Screening of crystals of space group P4mm for a target minimum direct gap

Question: which of 10 crystals of space group P4mm has a minimum direct gap of 5.43 eV, within 0.10 eV? The minimum direct gap is calculated with PBE0 in VASP, one candidate at a time. The crystal structures were relaxed beforehand with PBEsol.

The following table gives the mean atomic mass, known beforehand, for every candidate.

| candidate | mean atomic mass (u) |
|---|---|
| YSc4GaN6 | 35.2 |
| Ba2TiSnO6 | 53.7 |
| YSc4InN6 | 39.0 |
| NaTi2BiO6 | 42.4 |
| YSc4AlN6 | 31.6 |
| ZrTiSn2O6 | 47.3 |
| Sr2HfTiO6 | 49.8 |
| Ba2ZrTiO6 | 51.0 |
| HfSnPb2O6 | 80.8 |
| ScAl2GaN4 | 28.1 |

For crystals of space group P4mm, earlier results indicate that the minimum direct gap is mostly larger when the mean atomic mass is higher. This is used to select candidates.

Starting with NaTi2BiO6 gives 4.81 eV.

Below target, so the next choice is ZrTiSn2O6, with a higher mean atomic mass of 47.3 u. It yields 3.77 eV.

With ZrTiSn2O6, the result moved away from the target instead of toward it. The mean atomic mass alone does not decide, and the search is continued. Since the result falls short of the target, the search turns to Ba2TiSnO6, whose mean atomic mass is higher, at 53.7 u. Its result is 5.44 eV.

The target of 5.43 eV is met by Ba2TiSnO6, at 5.44 eV. Total: three runs.